# Locating a crystal with a given band gap among crystals that contain arsenic

We search 13 crystals that contain arsenic for a band gap of 0.714 eV, with a tolerance of 0.060 eV, calculating one candidate at a time with evGW0@r2SCAN in VASP. Each crystal structure was first relaxed with r2SCAN, and the calculations were then performed on the relaxed structures. The mean atomic mass needs no calculation, as it is known for all candidates. It is shown in the table below.

| candidate | mean atomic mass (u) |
|---|---|
| Zn2Si2As3P (C2) | 55.3 |
| B3SbAsP (Cm) | 43.3 |
| AlGa2In2As5 (R3m) | 77.1 |
| Ga3As2P (I-4m2) | 65.0 |
| AlGa2As3 (I-4m2) | 65.2 |
| In6SbAsP4 (C222) | 84.1 |
| BeGeAs2 (I-42d) | 57.9 |
| Al3In2As4P (Imm2) | 64.1 |
| GaIn6As7 (R3) | 91.6 |
| B2AsP (Cm) | 31.9 |
| Al3Ga2As4P (Imm2) | 55.1 |
| Ag3AsSe4 (Pmn2_1) | 89.3 |
| In3As2P (I-4m2) | 87.5 |

To guide the choice, we rely on earlier results for crystals that contain arsenic: where the mean atomic mass is higher, the band gap is mostly smaller. The first candidate is Zn2Si2As3P, whose band gap comes out at 1.741 eV. Too high. A higher mean atomic mass should help, so In3As2P is next, with a mean atomic mass of 87.5 u. It gives 0.602 eV. From a straight line through the two most recent results, we need a mean atomic mass of about 84.3 u. In6SbAsP4, with 84.1 u, is the closest of the remaining candidates and gives 0.673 eV. That matches the target of 0.714 eV within the tolerance, and the search is complete after three runs.